With MACE-MPA-0 in MACE, the Young's modulus of 9 crystals that contain magnesium is calculated in turn to find one within 4 GPa of 133 GPa.

The table lists the mean nearest-neighbour distance of each candidate from earlier calculations.

| candidate | mean nearest-neighbour distance (Å) |
|---|---|
| Mg3Zn5Se8 (Pm) | 2.51 |
| Na4Mg2SeS3 (Fmm2) | 2.67 |
| CaNdMg4 (F-43m) | 3.26 |
| Mg3GaInO6 (R3m) | 1.99 |
| Mg4As2O9 (P-3) | 1.90 |
| Mg4TeO7 (F-43m) | 1.94 |
| MgZn2SnO4 (Pm) | 2.02 |
| Mg3Zn4CdTe8 (Pm) | 2.73 |
| MgCdGe2O6 (R3) | 1.95 |

Among crystals that contain magnesium, a larger mean nearest-neighbour distance mostly goes with lower values of Young's modulus, according to earlier results. The search uses this. The first result, for MgZn2SnO4, is 53 GPa. Too low. Moving to a smaller mean nearest-neighbour distance, the next candidate is Mg4As2O9 (1.90 Å), which yields 136 GPa. This is the crystal that was looked for, and the search ends.